## Screening crystals of space group C2 for a target band gap

Among 10 crystals of space group C2, one with a band gap of 1.26 eV to within 0.05 eV is sought. Candidates are calculated one after another, using r2SCAN+rVV10 in VASP 6.6.1. Geometries were taken from a prior relaxation with r2SCAN+D3(BJ).

The following table lists the mean atomic mass, already known, for each candidate.

\begin{tabular}{lr}
\hline
candidate & mean atomic mass (u) \\
\hline
ZrHf2Te2Se2S2 & 102.83 \\
TeSe2 & 95.18 \\
AuSbP2Se6 & 85.45 \\
Hf3Te2Se2S2 & 112.53 \\
AgSbP2Se6 & 76.54 \\
ZnGeCl6 & 43.84 \\
NaSbP2Se6 & 68.05 \\
B2AsN & 27.64 \\
CuSbP2Se6 & 72.11 \\
Zr2HfTe2Se2S2 & 93.13 \\
\hline
\end{tabular}

For crystals of space group C2, earlier results indicate that the band gap is mostly smaller where the mean atomic mass is higher. This trend is used to select the next candidate.

The first calculation, for ZrHf2Te2Se2S2, gives 0.47 eV.

The result is too low. The next candidate therefore has a lower mean atomic mass: AgSbP2Se6, at 76.54 u, which gives 1.23 eV.

The target of 1.26 eV is met by AgSbP2Se6, which gives 1.23 eV.